# Search over strain along [001] under uniaxial stress for a target density in FeCo (Cmmm)

Calculations with PBEsol in GPAW 26.7.0 determine at which strain along [001] under uniaxial stress the density of FeCo (Cmmm) comes to 8.589 g/cm³ within 0.004 g/cm³. The available settings are limited to 0, +0.75, +1.5 and +2.25 %.

The first run, at 0 %, gives 8.640 g/cm³. We know that stretching a crystal usually lowers its density. As the present value is too high, the search continues with +0.75 % and obtains 8.615 g/cm³.

A straight line through the last two runs reaches the target at about +1.53 %. The nearest available setting is +1.5 %, which gives 8.588 g/cm³. The result meets the target of 8.589 g/cm³ within the tolerance, so the search stops after three runs.